## Finding the biaxial strain in the (010) plane at which Hf2Ti3N5 (Immm) reaches a chosen volume per atom

The aim here is to find the biaxial strain in the (010) plane at which the volume per atom of Hf2Ti3N5 (Immm) reaches 10.19 Å³, within 0.04 Å³. This is done with calculations using PET-OMAD-S in UPET. No settings other than -1.5, 0, +1.5 and +3 % can be used in the calculations.

The first run, at +3 %, gives 10.71 Å³.

At this stage the value is too high. Since stretching a crystal usually gives it more volume, the search moved to 0 %, and the calculation there gave 10.21 Å³.

Since this lies within the tolerance, no further runs are needed.